The task is to determine the biaxial strain in the (0001) plane at which the maximum zone-centre phonon frequency without LO shift of ZnO (wurtzite) reaches 567.9 cm⁻¹, within 3.0 cm⁻¹. This is addressed by calculations with PBEsol in GPAW. Calculations are available only at the following settings: -3, -1.5, 0, +1.5 and +3 %.

An initial run is made at 0 % and gives 532.5 cm⁻¹. The result lies below the target. To establish the direction, a second run is carried out at +1.5 %, which yields 517.3 cm⁻¹. From a straight line through the previous two points, the target should be reached at roughly −3.5 %. The next run, at −3 %, gives 566.1 cm⁻¹. This meets the tolerance, and the search is complete after three runs.